**Screening crystals that contain tungsten for a wanted maximum zone-centre phonon frequency without LO shift**

Which of 13 crystals that contain tungsten has a maximum zone-centre phonon frequency without LO shift of 218 cm⁻¹, within 20 cm⁻¹? To answer this, candidates are calculated one after another with MACE-MPA-0 in MACE. For each candidate, the mean nearest-neighbour distance was already available from earlier calculations:

```
candidate            mean nearest-neighbour distance (Å)
TaWN2 (Pmm2)                                      2.1863
TiNbCo8W2 (R3m)                                   2.4636
NbW (Cmme)                                        2.7652
MgWO4 (I4_1/amd)                                  1.8540
W2P3 (P-6m2)                                      2.3445
TaCo4W (F-43m)                                    2.4870
TaCrWAsP2 (Cm)                                    2.4459
Fe7W (Im-3m)                                      2.5064
WPbO5 (Pm)                                        1.9517
Hf3W2Si3 (P6_3/mcm)                               2.6334
Al2FeCo4W (R-3m)                                  2.4825
TaAl6W (C2/m)                                     2.6313
YWO4 (Cmmm)                                       2.0384
```

Earlier results for crystals that contain tungsten show that those with a larger mean nearest-neighbour distance mostly have a lower maximum zone-centre phonon frequency without LO shift. This was used to guide the choice of the next candidate. The first calculation, for TaCrWAsP2, gives 311 cm⁻¹. The value lies above the target. The next candidate, Fe7W, has a larger mean nearest-neighbour distance of 2.5064 Å and gives 261 cm⁻¹. Too high, so a crystal with a larger mean nearest-neighbour distance is tried: TaAl6W, at 2.6313 Å, which gives 369 cm⁻¹. The result of TaAl6W goes against the rule of thumb and lies further from the target, so the mean nearest-neighbour distance does not explain everything. The search continues. Since the value is too high, the next candidate is NbW, with a larger mean nearest-neighbour distance of 2.7652 Å. Its result is 213 cm⁻¹. The result matches the target of 218 cm⁻¹ within the tolerance, so this crystal is the one sought.